Cu3Rh (Cmmm): biaxial strain in the (001) plane needed for a chosen density

The question is at which biaxial strain in the (001) plane the density of Cu3Rh (Cmmm) comes to 10.01 g/cm³, within 0.02 g/cm³. It is settled by PBEsol calculations run in VASP. Calculations are available at -1.5, -0.75, 0, +0.75 and +1.5 % and at no other settings.

A first calculation at 0 % yields 10.12 g/cm³. Stretching a crystal usually lowers its density. With the current value too high, that points to +1.5 %, which gives 9.96 g/cm³. The last two runs give a linear estimate of about +1.03 %. Nearest available: +0.75 %, with 10.04 g/cm³. No available setting gives 10.01 g/cm³ within the tolerance. Between the neighbours +0.75 % and +1.5 % it would be reached at about +1.03 %, judging by a straight line through their results. Closest run: +0.75 %, 10.04 g/cm³.